# Locating the wanted band gap among crystals that contain selenium

Goal: a band gap of 2.6 eV, within 0.1 eV, among 12 crystals that contain selenium. One candidate per run, calculated with mBJ in VASP. The structures were relaxed beforehand with PBEsol. Candidates and their known mean atomic mass:

| candidate | mean atomic mass (u) |
|---|---|
| CsK3Se2S4 (Cm) | 53.6 |
| ZnGaInSe4 (I-4) | 80.8 |
| Co2GeSeS2 (P2_1) | 55.6 |
| HgSnPb2Te3Se (Pm) | 149.4 |
| Mg3SeS2 (I-4m2) | 36.0 |
| Te5Se (P1) | 119.5 |
| Sn3SeS2 (Immm) | 83.2 |
| MgSe (rock salt) | 51.6 |
| BeSe (zinc blende) | 44.0 |
| Cd4HgSe4S (R3m) | 99.8 |
| Ca5Se4O (I4/mmm) | 53.2 |
| Sn2Sb2Te4Se (Cm) | 118.9 |

Within crystals that contain selenium, candidates with a higher mean atomic mass have mostly shown a smaller band gap in earlier results, which directs the selection.

The first candidate is BeSe, with a band gap of 3.6 eV. Too high. A candidate with a higher mean atomic mass is next, Co2GeSeS2 (55.6 u), which gives 0.3 eV. The linear estimate from the last two results is a mean atomic mass of about 47.5 u. The closest candidate left is MgSe, at 51.6 u, which gives 2.8 eV. Next, with a higher mean atomic mass: CsK3Se2S4 (53.6 u), giving 2.0 eV. Next, with a lower mean atomic mass: Ca5Se4O (53.2 u), giving 2.6 eV. This crystal is the one sought, and the search ends.